## Dependence of the mean nearest-neighbour distance of RuO2 (rutile) on biaxial strain in the (001) plane

The question addressed here is at which biaxial strain in the (001) plane the mean nearest-neighbour distance of RuO2 (rutile) comes to 1.892 Å within 0.003 Å. Calculations with GFN1-xTB in tblite 0.8.0 provide the answer. Calculations are available only at the settings -1, 0, +1 and +2 %.

The first run, at +2 %, gives 1.910 Å.

The value obtained so far is too high. Since stretching a crystal usually moves its atoms apart, the next run uses +1 %, which gives 1.897 Å.

The direction was correct but the change too small. A run further on, at 0 %, yields 1.884 Å.

Between the neighbouring settings 0 % and +1 % the result passes the target of 1.892 Å, yet neither value is within the tolerance. The best available approximation is +1 %, which gives 1.897 Å. Linear interpolation places the target at roughly +0.6 %.

The runs described above are listed below in the order in which they were performed.

```
strain (%)  mean nearest-neighbour distance (Å)
2                                         1.910
1                                         1.897
0                                         1.884
```